### Tuning the density of states near the Fermi level of Al2PtRh (P4/mmm) by biaxial strain in the (001) plane

The density of states near the Fermi level of Al2PtRh (P4/mmm) is to reach 0.52 states/eV per atom, within 0.01 states/eV per atom, by a suitable choice of biaxial strain in the (001) plane. Calculations with r2SCAN in VASP find it. Runs are possible only at -2.25, -1.5, -0.75 and 0 %.

We begin at 0 % and obtain 0.38 states/eV per atom. The first run, at an end of the range, falls short, so the remaining candidates all lie on one side of it. The next, -1.5 %, yields 0.47 states/eV per atom. A linear estimate gives about -2.33 %. The nearest setting that can be run is -2.25 %. It gives 0.52 states/eV per atom. This matches 0.52 states/eV per atom within the tolerance, which ends the search.

The table below collects each run in turn, from first to last.

```
strain (%),DOS within 0.2 eV of the Fermi level (states/eV per atom)
0,0.38
-1.5,0.47
-2.25,0.52
```